### Searching crystals of space group C2 for a wanted band gap

The question here is which of 14 crystals of space group C2 reaches a band gap of 1.763 eV, give or take 0.200 eV. We calculated the band gap one candidate at a time, using PBEsol in CP2K 2026.2. The structures we used were relaxed beforehand with a different method, r2SCAN.

We already have the mean atomic mass for all candidates. It is given in the following table.

| candidate | mean atomic mass (u) |
|---|---|
| LuYSc2Ta4O16 | 55.57 |
| La3Y3Ta2O14 | 57.70 |
| CuPt | 129.31 |
| La2TaNbO8 | 56.64 |
| Si3Ge3N8 | 29.59 |
| Sc2TaNbO8 | 40.98 |
| Li4ZrCO6 | 18.92 |
| Al2B3As5 | 46.10 |
| TiC3O8 | 17.66 |
| Li4TiCO6 | 15.30 |
| HfWO5 | 63.19 |
| Li4HfCO6 | 26.19 |
| Si4GeSnO12 | 27.54 |
| CoRu4Mo3 | 93.88 |

Earlier results for crystals of space group C2 show that those with a higher mean atomic mass mostly have a smaller band gap. We used this to guide which candidate to try. The first candidate is Sc2TaNbO8, and its band gap comes out as 3.280 eV. The result is too high. HfWO5, with a mean atomic mass of 63.19 u, is a candidate with a higher mean atomic mass, and it gives 2.466 eV. Drawing a straight line through the two latest results, we expect the target near a mean atomic mass of 82.37 u. The closest remaining candidate is CoRu4Mo3 at 93.88 u, which gives 0.000 eV. That is where we had to stop. Our results and the search rule point to a mean atomic mass somewhere between 63.19 u and 93.88 u, and none of the candidates left on the list sits in that range. HfWO5 came closest, with 2.466 eV.